The minimum direct gap of Ge3Sn3N8 (Pm) as a function of biaxial strain in the (100) plane: locating a target value

Using PBE in CP2K, we search for the biaxial strain in the (100) plane at which the minimum direct gap of Ge3Sn3N8 (Pm) equals 0.57 eV, give or take 0.01 eV. Calculations are available only at 0, +0.75, +1.5 and +2.25 %, so the answer has to be one of these settings.

The first run, at +2.25 %, gives 0.47 eV. Too low at the outermost setting: the remaining candidates all lie on one side. Moving to +0.75 %, we obtain 0.55 eV. Still short of the target, we push on to 0 %, where the result is 0.58 eV. This is within the tolerance, so the search ends here.